Finding the pressure at which LaTaP2Cl2 (R-3m) reaches a target density

Using PBE in CP2K, we search for the pressure at which the density of LaTaP2Cl2 (R-3m) equals 5.496 g/cm³ within 0.020 g/cm³. In this exercise, calculations are limited to 0, 2, 4 and 6 GPa.

Starting at 4 GPa, we obtain 5.662 g/cm³. The current value is too high. We know that pressure raises the density. That points to 2 GPa as the next setting, and it gives 5.505 g/cm³. This is within the tolerance, so the search ends here.